For Ir (fcc), the biaxial strain in the (001) plane is varied until the basal-plane Drude plasma energy reaches 10.55 eV, within 0.03 eV. Each value comes from PBE in Elk 10.4.9. The geometries used here were relaxed with PBEsol in a separate step. Settings available for runs: -3, -1.5, +1.5 and +3 %. Intermediate values are not covered.

A first run at -3 % yields 11.00 eV. +1.5 % is tried next and gives 10.61 eV. It was the only direction left, because the first run used an extreme setting and its value was too high. Still short of the target, so we continue in the same direction to +3 % and get 10.47 eV. Neither +1.5 % nor +3 % gives a result within the tolerance, although the target 10.55 eV lies between them and no setting lies in between. Of the two, +1.5 % is closer, with 10.61 eV. A linear estimate places the target at about +2.1 %.